To find out which strain along [100] under uniaxial stress gives IrRu4W (Amm2) a volume per atom of 14.057 Å³, within 0.010 Å³, we carry out a series of PET-OMat-S calculations in UPET 0.3.1. Calculations are available only at the following settings: -3.6, -2.4, -1.2 and 0 %.

We begin at 0 % and obtain 14.253 Å³. The value so far is too high. Since stretching a crystal usually gives it more volume, the next setting to try is −1.2 %, which gives 14.176 Å³. The last two runs, joined by a straight line, suggest about −3.1 %. We therefore try −3.6 %, the nearest available setting, which gives 14.051 Å³. This is within the tolerance, so the search ends here after three runs.